We calculate the transverse speed of sound of 10 crystals of two elements one after the other with PBEsol in the unnamed code, until a value lies within 0.09 km/s of 2.53 km/s. The candidates and their mean nearest-neighbour distances, as obtained in earlier calculations, are as follows.

| candidate | structure | mean nearest-neighbour distance (Å) |
|---|---|---|
| Al6Ru | R-3 | 2.6911 |
| HfCu | CsCl type | 2.7677 |
| Sc2O3 | Pnma | 2.0859 |
| CuMo | P4/mmm | 2.5617 |
| NiCu7 | Fm-3m | 2.5084 |
| ThPt2 | cubic Laves | 2.8918 |
| Ta3Mo5 | Im-3m | 2.7528 |
| TaW7 | Cmmm | 2.7259 |
| Fe3Au | Cu3Au type | 2.6181 |
| GdCu | CsCl type | 2.9822 |

The search draws on a trend seen earlier for crystals of two elements: a larger mean nearest-neighbour distance mostly comes with a lower transverse speed of sound. For GdCu, the first candidate, the transverse speed of sound comes out at 1.90 km/s. That is too low, so a crystal with a smaller mean nearest-neighbour distance comes next: HfCu, with a mean nearest-neighbour distance of 2.7677 Å. It gives 1.51 km/s. The result for HfCu departs from the expected trend, which shows that the mean nearest-neighbour distance is only a rough guide. The search proceeds. Since the value is below the target, the next candidate has a smaller mean nearest-neighbour distance: CuMo at 2.5617 Å, giving 2.54 km/s. This crystal meets the target of 2.53 km/s, and the search stops here.